## Search of crystals that contain boron for a given minimum direct gap

Among 12 crystals that contain boron, one with a minimum direct gap of 5.02 eV, within 0.20 eV, is sought. Candidates are calculated one at a time with HSE06 in VASP. Geometries come from a prior relaxation with PBE+D3(BJ).

Known mean atomic mass of the candidates:

```json
[
  {"candidate": "B2PN (Pmm2)", "mean atomic mass (u)": 16.65},
  {"candidate": "AlBPN (P-6m2)", "mean atomic mass (u)": 20.69},
  {"candidate": "AlB6N7 (Fmm2)", "mean atomic mass (u)": 13.56},
  {"candidate": "NaBH4O4 (P2_1/c)", "mean atomic mass (u)": 10.18},
  {"candidate": "B4PN3 (P-6m2)", "mean atomic mass (u)": 14.53},
  {"candidate": "AlBAsN (P-6m2)", "mean atomic mass (u)": 31.68},
  {"candidate": "AlGa3B2N6 (P-6m2)", "mean atomic mass (u)": 28.48},
  {"candidate": "B4PN3 (Pmm2)", "mean atomic mass (u)": 14.53},
  {"candidate": "AlB3N4 (P-6m2)", "mean atomic mass (u)": 14.43},
  {"candidate": "B4AsN3 (P-6m2)", "mean atomic mass (u)": 20.02},
  {"candidate": "B2PN (P-6m2)", "mean atomic mass (u)": 16.65},
  {"candidate": "AlBP2 (P-6m2)", "mean atomic mass (u)": 24.93}
]
```

Earlier results for crystals that contain boron show that a higher mean atomic mass mostly goes with a smaller minimum direct gap. This guides the choice among the candidates.

Starting with B4AsN3 gives 0.44 eV.

Too low. Next is NaBH4O4, whose mean atomic mass is lower at 10.18 u, giving 7.00 eV.

A straight line through the last two points calls for a mean atomic mass of about 13.15 u. AlB6N7, whose mean atomic mass is 13.56 u, comes nearest and gives 4.94 eV.

The value falls inside the tolerance, so the search stops with this crystal.